**Finding the biaxial strain in the (001) plane that gives SiGeSnN4 (P2_1/m) a target density**

The goal is a density of 5.173 g/cm³, within 0.009 g/cm³, for SiGeSnN4 (P2_1/m), and the setting we vary is the biaxial strain in the (001) plane. All runs use LDA in VASP. Runs are only possible at the following settings: -3, -2, -1 and 0 %.

At 0 %, the first calculation yields 5.108 g/cm³.

Our current value is too low. Physics points the way here: stretching a crystal usually lowers its density. Following that, we moved to −1 % and obtained 5.167 g/cm³. That is close enough to the target of 5.173 g/cm³, and no further runs are needed.